# Setting the ionisation energy of LiGaSe2 (R3m) by varying the thickness of a film with (11-20) faces

At which thickness of a film with (11-20) faces does the ionisation energy of LiGaSe2 (R3m) come to 5.96 eV, within 0.03 eV? This is determined with LDA in VASP 6.6.1. The crystal structures had been relaxed beforehand with PBE. No settings other than 4.1, 6.1, 8.1 and 10.1 Å were considered in the runs.

At 10.1 Å, the first run yields 5.79 eV.

Since the value at the extreme setting was already too low, the search is limited to the settings on one side. 6.1 Å is tried next and gives 6.03 eV.

Since the target is bracketed by the runs at 6.1 Å and 10.1 Å, the next run is made at 8.1 Å, between the two. It yields 5.95 eV.

The target is thus met within the tolerance after three runs.